Which biaxial strain in the (0001) plane brings the volume per atom of Zn2Cd2SeS3 (P3m1) to 24.03 Å³? We accept results within 0.10 Å³. Each run is done with LAMMPS at the Stillinger-Weber level. Only the settings -3, -1.5, 0, +1.5 and +3 % are available for runs.

The search begins at 0 %, with a result of 23.07 Å³. The search stands at a value that is too low. It is known that stretching a crystal usually gives it more volume. Following that, the next setting is +3 %. It gives 24.03 Å³. This value is close enough to the target of 24.03 Å³. The search took two runs.